The question: which of 12 crystals of space group P-42m has an elastic constant C11 of 126.42 GPa, within 10.00 GPa? The elastic constant C11 is calculated with PBEsol in VASP, one candidate at a time. For each candidate, earlier calculations provide the mean nearest-neighbour distance. These values are collected below.

```
candidate	mean nearest-neighbour distance (Å)
AlGa2BN4	1.7414
AlGaB2As4	2.2122
Al2GaInP4	2.3920
Si5GeSn2	2.4400
Al4SbAs2P	2.4524
Y2ScGaN4	2.0864
ZnAl2Te4	2.6408
Zr3HfO8	2.0659
YAl2GaN4	1.9700
YScAl2N4	1.9972
YAl2InN4	1.9964
Na2HgI4	2.8961
```

For crystals of space group P-42m, mean nearest-neighbour distance and elastic constant C11 tend to move in opposite directions. A larger mean nearest-neighbour distance mostly means a lower elastic constant C11. This trend steers the search.

First candidate: YAl2InN4, with an elastic constant C11 of 197.22 GPa.

The last result is too high. So the next candidate has a larger mean nearest-neighbour distance: AlGaB2As4, at 2.2122 Å. It gives 149.54 GPa.

The linear estimate from the last two results is a mean nearest-neighbour distance of about 2.3168 Å. Among the remaining candidates, Al2GaInP4 is nearest, with 2.3920 Å. The result is 120.98 GPa.

This is the crystal we wanted. No further candidates are needed.